This memo records a search for the pressure at which TiPtGe (half-Heusler) reaches an elastic constant C11 of 283.41 GPa, give or take 3.00 GPa. All runs use PBEsol in VASP. My runs are limited to 0, 3, 6 and 12 GPa.

My first setting was 0 GPa, which gives 223.76 GPa.

I began at one end of the available settings. The value was too low, so the only settings left to try were on one side, and I continued with 3 GPa. It gave 239.31 GPa.

A straight line through the last two runs reaches the target at about 11.5 GPa. The nearest available setting is 12 GPa, which gives 282.77 GPa.

This value is acceptable, and I stopped the search.